The share of Al replaced by B is sought at which AlP (zinc blende) has a volume per atom of 20.910 Å³, with a tolerance of 0.500 Å³. Calculations with PET-OMat-S in UPET decide the question. The set of permitted settings is restricted to 0, 25, 50, 75 and 100 %.

The search begins at 100 %, where the value obtained is 11.743 Å³.

An extreme setting was used first and gave a value below the target. The search is thus confined to the settings on the opposite side, of which 50 % is taken next. It yields 16.043 Å³.

Since the value approached the target without reaching it, the setting is moved further, to 25 %, giving 18.345 Å³.

The change was in the correct direction but too small. Continuing to 0 % gives 20.892 Å³.

The deviation from 20.910 Å³ is within the tolerance. The search is complete after four runs.